Here there are 10 crystals that contain potassium, and the goal is the one whose minimum direct gap comes to 1.4 eV, within 0.1 eV. Each candidate is calculated separately with PBEsol, using SIESTA. The starting point is a set of structures relaxed with r2SCAN, a different method from the one behind these results.

To guide the choice, this is the mean atomic mass of every candidate, already known:

```json
[
  {"candidate": "K3NaCr2O8 (P-3m1)", "mean atomic mass (u)": 26.59},
  {"candidate": "K2NaAlF6 (Fm-3m)", "mean atomic mass (u)": 24.22},
  {"candidate": "KLiNb2O6 (C2)", "mean atomic mass (u)": 32.78},
  {"candidate": "K2TaNbO6 (Pmm2)", "mean atomic mass (u)": 44.80},
  {"candidate": "K2ScBO4 (F-43m)", "mean atomic mass (u)": 24.74},
  {"candidate": "KHf2BiO6 (P4/mmm)", "mean atomic mass (u)": 70.11},
  {"candidate": "KAlGeO4 (P31c)", "mean atomic mass (u)": 28.96},
  {"candidate": "K3Ag3As2 (R-3m)", "mean atomic mass (u)": 73.84},
  {"candidate": "K3SbSe4 (R3c)", "mean atomic mass (u)": 69.37},
  {"candidate": "KAuC2N2 (R-3)", "mean atomic mass (u)": 48.02}
]
```

For crystals that contain potassium, earlier results show that the mean atomic mass and the minimum direct gap mostly move in opposite directions, with a higher mean atomic mass going along with a smaller minimum direct gap, and that guides the search.

1. Our first pick is K3Ag3As2. It comes out at 1.2 eV.
2. The value is too low. The next choice is therefore K3SbSe4, which has a lower mean atomic mass of 69.37 u, and its result is 1.4 eV.

With that result, close to 1.4 eV, this crystal is the one the search was looking for.